**Locating the strain along [100] under uniaxial stress that yields a desired volume per atom for TiVO4 (P2_1/c)**

This section locates the strain along [100] under uniaxial stress at which the calculated volume per atom of TiVO4 (P2_1/c) equals 10.25 Å³, within 0.01 Å³. All runs use PBE in VASP. Calculations are available only at -2.4, -1.6, -0.8 and 0 %.

Starting from 0 %, the calculation gives 10.34 Å³. -1.6 % is chosen next because the value is too high and stretching a crystal usually gives it more volume. This run gives 10.28 Å³.

From a straight line through the last two runs, the target lies near -2.40 %. Running at the nearest setting, -2.4 %, yields 10.25 Å³. No further adjustment is required, as this result meets the tolerance.